The question here is at which share of Ti replaced by Hf the band gap of TiSiO4 (P2) reaches 4.492 eV, within 0.080 eV. We answer it with PBEsol calculations in VASP. Runs can be done at 0, 33.3, 66.7 and 100 %, but not at any setting in between or beyond.

We start at 66.7 % and get 4.348 eV. The value is below the target, but one run alone cannot tell us which way to move. A second run at 0 % gives 3.995 eV.

A linear estimate from the last two runs points to about 94 %. We use 100 %, the nearest setting we can run, and obtain 4.733 eV. None of the available settings works. The target of 4.492 eV falls between the results for the neighbours 66.7 % and 100 %, and both miss by more than the tolerance. Of the two, 66.7 % comes closest with 4.348 eV. A straight line between the results suggests about 79 %.